Question: at which biaxial strain in the (001) plane does ZrO2 (P4_2/nmc) reach a volume per atom of 11.016 Å³, to within 0.010 Å³? The answer comes from PBEsol calculations run in VASP 6.6.1. Runs exist for -1.5, -1, -0.5 and 0 % and for no other settings.

At 0 %, the first result is 11.099 Å³. The value so far is too high. Since stretching a crystal usually gives it more volume, the next setting to try is -0.5 %, which gives 11.012 Å³.

That is within the tolerance, so the search stops here. By interpolation between runs, the setting for exactly 11.016 Å³ is about -0.477 %.